We require a crystal, from 8 crystals of space group Amm2, whose density of states near the Fermi level is 0.22 states/eV per atom (tolerance 0.02 states/eV per atom). Each candidate is calculated in turn with VASP at the optB86b-vdW level.

The table below lists the volume per atom of every candidate, as obtained in earlier calculations.

```
candidate,volume per atom (Å³)
ZrTiW2N2,13.149
Ta2VN3,10.137
ZrW2MoN2,13.189
Nb3CN2,11.881
Ta2NbN3,10.890
TiTa2N3,10.484
Ta3CN2,11.672
Ta2WN3,10.615
```

The selection draws on earlier results for crystals of space group Amm2, in which a larger volume per atom has mostly been accompanied by a higher density of states near the Fermi level.

The first candidate is ZrTiW2N2, with a density of states near the Fermi level of 0.69 states/eV per atom.

The value exceeds the target. We therefore moved to Ta2NbN3, whose volume per atom is smaller at 10.890 Å³, and obtained 0.05 states/eV per atom.

The last two results, joined by a straight line, point to a volume per atom of about 11.490 Å³. Ta3CN2, with 11.672 Å³, is the closest remaining candidate and gives 0.23 states/eV per atom.

That identifies the crystal sought. The search is complete after three runs.